The question here is which of 14 crystals that contain platinum has a density of 16.70 g/cm³, within 0.50 g/cm³. The density is calculated with PBE in the unnamed code, one candidate at a time.

The mean atomic mass of each candidate is already known and is listed below.

| candidate | structure | mean atomic mass (u) |
|---|---|---|
| Pt2Ir | CdI2 type | 194.1 |
| PdPt2 | P6/mmm | 165.5 |
| FePt2 | P-3m1 | 148.7 |
| Ni2Pt | P-6m2 | 104.2 |
| PtTeSe3 | cubic perovskite | 111.9 |
| Pt8H | P-3m1 | 173.5 |
| HgPtSeF3 | P1 | 88.6 |
| PdPtRu3 | cubic perovskite | 120.9 |
| Ga2Pt | cubic Laves | 111.5 |
| PtGe5 | P4/mmm | 93.0 |
| FePt | CsCl type | 125.5 |
| Lu3Pt2 | P6/mmm | 183.0 |
| Al3Pt | P6/mmm | 69.0 |
| Al2Pt | P6_3/mmc | 83.0 |

For crystals that contain platinum, earlier results suggest that a higher mean atomic mass usually comes with a higher density, and the search follows this. First we calculate Pt8H, which gives 20.10 g/cm³. The result lies above the target, so the search moves to a lower mean atomic mass. FePt2, at 148.7 u, gives 16.99 g/cm³. This crystal is the one the search was for. It took two runs to find it.